**Finding the biaxial strain in the (0001) plane that gives Mg3Sb2 (P-3m1) a chosen density**

Runs in VASP with LAK are used to find the biaxial strain in the (0001) plane at which the density of Mg3Sb2 (P-3m1) comes to 3.863 g/cm³, to within 0.020 g/cm³. Calculations are limited to -3, -1.5, 0, +1.5 and +3 %.

The search begins at +3 %, which gives 3.738 g/cm³. 0 % is tried next because the value so far is too low and stretching a crystal usually lowers its density. The result is 3.913 g/cm³. A straight line through the two latest points meets the target at roughly +0.9 %. Next is +1.5 %, the nearest available, giving 3.824 g/cm³. The results for 0 % and +1.5 % lie on either side of 3.863 g/cm³. These are adjacent settings, so there is nothing left to try, and neither is within the tolerance. Of the two, +1.5 % comes closer with 3.824 g/cm³. Interpolating linearly gives about +0.8 % for the target.